We seek a crystal among 10 crystals of two elements with a maximum zone-centre phonon frequency without LO shift of 278.65 cm⁻¹, within 10.00 cm⁻¹. The maximum zone-centre phonon frequency without LO shift is computed for one candidate at a time. The calculations use PBEsol in GPAW 26.7.0.

Earlier calculations give the bulk modulus of each candidate. The table lists these values.

```
candidate   structure  bulk modulus (GPa)
CsCl        rock salt                  15
MgTe         wurtzite                  36
CuIr2          I4/mcm                 282
NaPb           P4/mmm                  28
Na3Bi           Fm-3m                  21
YAu3       Cu3Au type                 119
YS          rock salt                 105
SnO2           rutile                 194
Al2Pt          P4/mmm                 133
LuAu        CsCl type                 108
```

The choice rests on earlier results for crystals of two elements. There, a higher bulk modulus mostly comes with a higher maximum zone-centre phonon frequency without LO shift. The search begins with SnO2. It gives 736.70 cm⁻¹. This is too high. So a crystal with a lower bulk modulus comes next. That is CsCl, with a bulk modulus of 15 GPa. It gives 99.02 cm⁻¹. A straight line through the last two results puts the target at a bulk modulus of about 65 GPa. Among those left, MgTe comes nearest, at 36 GPa. It gives 261.77 cm⁻¹. The value is too low. We choose YS, whose bulk modulus is higher, at 105 GPa. It returns 300.46 cm⁻¹. Result: no crystal found. According to the rule that guided the search, the bulk modulus should fall between 36 GPa and 105 GPa. The untried candidates all lie outside this range. The nearest value came from MgTe, with 261.77 cm⁻¹. In total, four runs were made.